We want the mean nearest-neighbour distance of SrTe (rock salt) to equal 3.2903 Å, within 0.0020 Å. The setting we vary is the biaxial strain in the (111) plane. Each run is a PBEsol calculation in the unnamed plane-wave code. Only the following settings can be chosen for a run: -3.6, -2.4, -1.2 and 0 %.

Let us start with 0 %. The result is 3.3034 Å.

The current value is too high. Here the physics helps, since stretching a crystal usually moves its atoms apart. The next setting is therefore −1.2 %. It gives 3.2894 Å.

That is what we wanted. The target of 3.2903 Å is reached within the tolerance, and the search ends after two runs.